## Which biaxial strain in its plane gives InSe (single layer) the wanted minimum direct gap

This search looks for the biaxial strain in its plane that gives InSe (single layer) a minimum direct gap of 2.188 eV, within 0.010 eV. Each run is a calculation with r2SCAN in VASP 6.6.1. The calculations could be run only at 0, +1, +2 and +3 %.

At +3 %, the first calculation yields 2.103 eV. Starting at one end of the range gave a value below the target. The search can now only go in one direction. It continues with +2 %. The result there is 2.193 eV. This result is close enough to the target of 2.188 eV. The search is over after two runs.